Calculations with PBEsol in Quantum ESPRESSO 7.5 are used to find a suitable share of Ta replaced by Sb for TaO2F (P4_2/mmc). The target is a density of 5.25 g/cm³. The tolerance is 0.08 g/cm³. Runs are possible only at the following settings: 0, 25, 50, 75 and 100 %.

At 50 %, the first run gives 5.65 g/cm³. The result lies above the target. The direction of change is not yet known. The next run, at 25 %, gives 6.03 g/cm³.

A linear estimate from the last two runs puts the target near 76 %. The closest setting that can be used is 75 %. It gives 5.26 g/cm³. This value lies within the tolerance. The search is complete after three runs.